The mean nearest-neighbour distance of SiSn3C4 (P-43m) was to be brought to 2.0216 Å, within 0.0020 Å, by choosing the biaxial strain in the (001) plane. Each run used PBE in CP2K. Runs were possible only at -2.4, -1.2, 0, +1.2 and +2.4 %.

At +2.4 %, the first run gave 2.0614 Å. The last value came out too high. As stretching a crystal usually moves its atoms apart, the appropriate side was clear, and +1.2 % produced 2.0514 Å. From a straight line through the last two points, the target lay at about -2.4 %. A run at the nearest available setting, -2.4 %, returned 2.0214 Å. The result fell inside the tolerance, so no further runs were made. The search took three runs.

All runs described above are listed below in the order in which they were made.

| strain (%) | mean nearest-neighbour distance (Å) |
|---|---|
| 2.4 | 2.0614 |
| 1.2 | 2.0514 |
| -2.4 | 2.0214 |